The search covers 9 crystals of space group Pm. For each candidate, UPET calculates the shear modulus with PET-OMat-S. The target is 40.6 GPa, with a tolerance of 3.0 GPa.

The table below gives the known volume per atom of each candidate. The values are taken from earlier calculations.

| candidate | volume per atom (Å³) |
|---|---|
| Co3PdGe4 | 14.097 |
| Co2Ni4PtIrSi8 | 12.838 |
| Al4GaInB2P8 | 18.866 |
| Al2GaTe2S2 | 26.499 |
| Zn3Pd3GeSn | 16.107 |
| Ni3OsB4 | 8.617 |
| Zr2HfNbW4Si8 | 15.594 |
| Al3InP2N2 | 16.250 |
| ZrSi3Ge2C2 | 15.357 |

The choice of candidates is guided by earlier results for crystals of space group Pm. In these, the shear modulus is mostly lower when the volume per atom is larger.

The search begins with Co3PdGe4, which gives a shear modulus of 57.8 GPa. This result is too high. The next candidate therefore has a larger volume per atom. It is Al3InP2N2, with a volume per atom of 16.250 Å³. Its result is 56.0 GPa. The result lies above the target. The search moves to a larger volume per atom. The next candidate is Al4GaInB2P8, with 18.866 Å³. It yields 52.1 GPa. The target is lower than this result. The next choice is Al2GaTe2S2, whose volume per atom is larger, at 26.499 Å³. It gives 14.0 GPa. The interval for the wanted volume per atom is now bounded by 18.866 Å³ and 26.499 Å³. This interval follows from the results so far and the search rule. No untried candidate lies inside it, so the search ends here. In total, four runs were made. The nearest value came from Al4GaInB2P8, at 52.1 GPa.